# Finding the pressure that gives BN (zinc blende) a wanted minimum direct gap

The task: find the pressure at which BN (zinc blende) has a minimum direct gap of 8.873 eV, to within 0.005 eV. Each run is a PBE calculation in GPAW. Only the settings 0, 2, 4, 6 and 8 GPa are available for runs.

We start at 0 GPa and get 8.800 eV.
The first result, taken at an end of the range, was too low. That leaves settings on one side only, so we go on with 2 GPa, which yields 8.825 eV.
From the last two runs, a linear estimate puts the target at about 5.8 GPa. At 6 GPa, the nearest available setting, the result is 8.875 eV.
This meets the target within the tolerance, and the search ends.